Calculations with vdW-DF-cx in SIESTA tell us at which pressure the band gap of SnO2 (rutile) equals 0.311 eV within 0.020 eV. Only the settings 0, 1.5, 3 and 6 GPa are available for a run, and the search stays within them.

A first run at 6 GPa returns 0.560 eV.

The search starts at the end of the available range, but the value there is too high. As a result, every remaining candidate lies on one side, and 1.5 GPa comes next. It yields 0.317 eV.

The result falls within the tolerance, which completes the search.